We have 10 films that contain germanium. We want one with an electron affinity of 2.968 eV, give or take 0.080 eV. Each candidate is calculated separately with PBEsol in the unnamed code.

For each candidate, the band gap has been calculated before. These values are collected below.

| candidate | crystal structure | film | band gap (eV) |
|---|---|---|---|
| LiGeBO4(100) | I-4 | 4.5 Å | 2.24 |
| SiGe2C(11-20) | P3m1 | 3.5 Å | 0.42 |
| ZrGe2O6(10-11) | P-31m | 12.4 Å | 3.19 |
| TiGeO4(100) | Cmmm | 12.8 Å | 1.58 |
| ThGeO4(001) | I4_1/a | 5.7 Å | 3.70 |
| GePbSe2(110) | – | 9 Å, Ge at the surface | 0.58 |
| Sc2Ge2Te4Se(010) | Cm | 11.5 Å | 0.94 |
| Ag2GeTeS2(010) | Imm2 | 11.9 Å | 0.16 |
| Si2Ge3Sn(11-20) | P3m1 | 4.1 Å, H-capped | 1.95 |
| SiGeSn2(11-20) | R3m | 4.2 Å, H-capped | 1.63 |

Here is a useful pattern from earlier results. Among films that contain germanium, the electron affinity is mostly smaller when the band gap is larger. This guides the search. The first candidate is Sc2Ge2Te4Se(010). Its electron affinity comes out as 3.949 eV. The value lies above the target. The next candidate should have a larger band gap. LiGeBO4(100) has 2.24 eV, and it gives 4.967 eV. The result for LiGeBO4(100) is a surprise. It lies further from the target, although the band gap suggested otherwise. The band gap is not the only factor. The search continues. Since the result is too high, we pick a crystal with a larger band gap, namely ThGeO4(001) (3.70 eV), and get 2.944 eV. That is a match. The crystal meets the target of 2.968 eV, and the search ends after three runs.